Density as the selection criterion among crystals that contain zinc

The target was a density of 4.6 g/cm³, within 0.1 g/cm³, among 13 crystals that contain zinc. Calculations used LDA in CP2K, one candidate at a time. The candidates and their known mean atomic masses are listed below.

```
candidate	mean atomic mass (u)
ZnSiO3 (Ibam)	28.29
ZnIn2S4 (P6_3mc)	60.47
ZnCdTe2 (R3m)	108.25
Cu2ZnSnS4 (I-42m)	54.93
ZnPbP2 (I-42d)	83.63
ZnCdTe2 (R-3m)	108.25
ZnIn2Se4 (I-4)	87.27
Mg2Zn (antifluorite)	38.00
ZnCd3Se8 (R-3)	86.20
Mg5ZnO6 (C2/m)	23.57
Zn6SeS5 (P-4m2)	52.63
Zn2SiGeP4 (I-4)	44.42
Mg3ZnTe4 (P-43m)	81.09
```

The choice of candidates followed a trend seen in earlier results for crystals that contain zinc: where the mean atomic mass was higher, the density was mostly higher as well.

The first candidate was ZnCdTe2 (R-3m), with a calculated density of 7.4 g/cm³. The result lay above the target. The next candidate, Zn2SiGeP4, had a lower mean atomic mass (44.42 u) and gave 3.9 g/cm³. A straight line through the last two results put the target at a mean atomic mass of about 57.19 u. Of the remaining candidates, Cu2ZnSnS4 came nearest (54.93 u) and gave 4.8 g/cm³. From the last two points, a straight line gave about 52.59 u for the mean atomic mass at the target. Zn6SeS5, with 52.63 u, was nearest among those left and gave 4.6 g/cm³. This was the crystal sought, and the search for 4.6 g/cm³ ended after four runs.